# Target maximum zone-centre phonon frequency without LO shift: a search through crystals of space group P4/mmm

Of 11 crystals of space group P4/mmm, one was sought with a maximum zone-centre phonon frequency without LO shift of 439.53 cm⁻¹, within 20.00 cm⁻¹. The maximum zone-centre phonon frequency without LO shift was calculated candidate by candidate, using MACE-MPA-0 in MACE 0.3.16.

The mean atomic mass of each candidate was already known:

```
candidate   mean atomic mass (u)
Ba2Sn3PbO9                  65.5
CuPdIr4                    156.5
LaLuSc2O6                   50.0
La2Al8Ni                    50.2
SmTiSO2                     52.5
PrMn2Ge2C                   68.0
Ti2GaCuO6                   32.5
LaTiSeO2                    59.5
RbScHf2O6                   58.3
Zn3CdO4                     46.6
Sc2PtIr                    119.3
```

Previous results for crystals of space group P4/mmm had shown that the maximum zone-centre phonon frequency without LO shift was mostly lower where the mean atomic mass was higher. This was used to pick candidates.

First candidate: LaLuSc2O6. Its maximum zone-centre phonon frequency without LO shift came out as 812.07 cm⁻¹. To bring the value down toward the target, a higher mean atomic mass was tried: Sc2PtIr, at 119.3 u, which gave 282.12 cm⁻¹. Since the value was too low, the next candidate needed a lower mean atomic mass. PrMn2Ge2C, at 68.0 u, was run and gave 453.09 cm⁻¹. The value fell within the tolerance, so the search ended with this crystal.